A density of states near the Fermi level of 0.94 states/eV per atom, to within 0.02 states/eV per atom, is sought among 8 films with (001) faces that contain molybdenum. One candidate at a time is calculated with PBEsol in the unnamed code.

Values of the mean nearest-neighbour distance are available for all candidates from earlier calculations. They are set out in the following table.

| candidate | crystal structure | film | mean nearest-neighbour distance (Å) |
|---|---|---|---|
| MnCoMoB4(001) | – | 12 Å, Mn at the surface | 1.9366 |
| CoRuMoB4(001) | – | 12 Å, Ru at the surface | 1.9558 |
| TiAl4Mo(001) | C2/m | 12.1 Å | 2.6421 |
| Ti2Mo5(001) | C2/m | 13.9 Å | 2.6051 |
| MoSi2(001) | – | 8 Å, Si at the surface | 2.5219 |
| WMo2(001) | Fmmm | 6.6 Å | 2.6539 |
| MoSiGe(001) | – | 8 Å, Ge at the surface | 2.5962 |
| FeOsMoB4(001) | – | 12 Å, Os at the surface | 1.9684 |

For films with (001) faces that contain molybdenum, a higher density of states near the Fermi level has mostly been found together with a larger mean nearest-neighbour distance in earlier results, and candidates are chosen on this basis.

A first calculation is made for CoRuMoB4(001), giving 0.34 states/eV per atom. Too low a value calls for a larger mean nearest-neighbour distance, and WMo2(001), with 2.6539 Å, is calculated next, yielding 0.94 states/eV per atom. The crystal looked for is thus identified, its result matching the target of 0.94 states/eV per atom.